This section determines, by PBEsol+D3 calculations in GPAW 26.7.0, the pressure that brings the mean nearest-neighbour distance of Sb (R-3m) to 2.906 Å within 0.001 Å. Calculations are available only at the following settings: 0, 0.5, 1 and 2 GPa.

At 0 GPa the calculation yields 2.913 Å.

Present result: too high. Relevant relation: pressure usually brings the atoms closer together. Next setting: 1 GPa. Result at 1 GPa: 2.906 Å. The tolerance is met, and no further runs are needed. The search took two runs.